The question was at which strain along [100] under uniaxial stress the mean nearest-neighbour distance of Sr2ScNbO6 (I4/m) comes to 2.1160 Å, within 0.0004 Å. I answered it by calculations with PBEsol in VASP. As it stands, we can compute results at -1.5, 0, +1.5 and +3 % and at no other settings.

A first run at 0 % gave a value of 2.1133 Å. With the result too low, I relied on the fact that stretching a crystal usually moves its atoms apart. That points towards +3 %, which gave 2.1163 Å. As this is within the tolerance, no further runs were needed. The search took two runs in total. An interpolation between the runs puts the setting for exactly 2.1160 Å at about +2.70 %.